# Screening indium-doped crystals by maximum gap near the Fermi level

Among 10 indium-doped crystals, I looked for one with a maximum gap near the Fermi level of 1.0 eV to within 0.1 eV, running PBEsol in the unnamed plane-wave code on one candidate after the other.

Earlier calculations give the change in volume per atom for every candidate, listed below.

| candidate | crystal structure | defect | change in volume (%) |
|---|---|---|---|
| CdSiSnO5 | C2/c | In-doped, cell of 32 atoms | 3.71 |
| SiGe3O8 | C2 | In-doped, cell of 24 atoms | 5.41 |
| CaTiGeO5 | C2/c | In-doped, cell of 32 atoms | 2.44 |
| MgZnCd2TeS3 | Pm | In-doped, cell of 32 atoms | 1.18 |
| Mg2SiO4 | P-3m1 | In-doped, cell of 42 atoms | 2.63 |
| MgSnAsP | I2_12_12_1 | In-doped, cell of 40 atoms | 1.01 |
| BeAg2SiS4 | I-4 | In-doped, cell of 40 atoms | 2.05 |
| CuBC4N4 | P-43m | In-doped, cell of 40 atoms | 2.82 |
| Zn3Ga2Se6 | R3 | In-doped, cell of 33 atoms | 1.68 |
| MgGeN2 | Pna2_1 | In-doped, cell of 32 atoms | 2.62 |

For indium-doped crystals, earlier results link a larger change in volume per atom to a larger maximum gap near the Fermi level in most cases. This is used to pick the next candidate.

I started with In-doped CdSiSnO5 and got a maximum gap near the Fermi level of 1.6 eV. That is too high, so the next pick has a smaller change in volume per atom: In-doped Mg2SiO4, with 2.63 %. It gives 4.0 eV. Against the rule of thumb, In-doped Mg2SiO4 took the value further from the target. Clearly the change in volume per atom does not decide everything, and the search continues. To bring the value down, the next candidate has a smaller change in volume per atom: In-doped MgSnAsP (1.01 %). The result is 0.7 eV. From the last two results, the linear estimate is a change in volume per atom of about 1.16 %. Among those left, In-doped MgZnCd2TeS3 is nearest with 1.18 %. It gives 0.9 eV. That matches the target within the tolerance, so the search stops with this crystal.